Aim: the share of As replaced by Sb that brings the volume per atom of Ga2AsP (Pm) to 22.4 Å³, within 0.1 Å³. Method: r2SCAN in the unnamed plane-wave code. I can run the calculations only at the following settings: 0, 33.3, 66.7 and 100 %.

I begin with a run at 0 % and obtain 21.4 Å³.
The first run, at the extreme end of the available settings, gave a result that was too low, so only the settings on one side of it remain. I continue with 33.3 %, which gives 22.4 Å³.
With this the target is met, and I close the search after two runs.